## The strain along [100] under uniaxial stress at which Nb2Cr2CN (P4mm) reaches the volume per atom I was after

At which strain along [100] under uniaxial stress does the volume per atom of Nb2Cr2CN (P4mm) come to 11.012 Å³, within 0.010 Å³? I tried to answer this with PBEsol calculations in VASP. The settings available to me were limited to -4.5, -3, -1.5 and 0 %.

At -3 %, the result is 10.938 Å³. So far the value was too low. It is well established that stretching a crystal usually gives it more volume, so the next setting to try was -1.5 %, and it gave 11.015 Å³. That result lies within the tolerance, so two runs were all it took. An interpolation between the runs suggests that exactly 11.012 Å³ is reached near -1.56 %.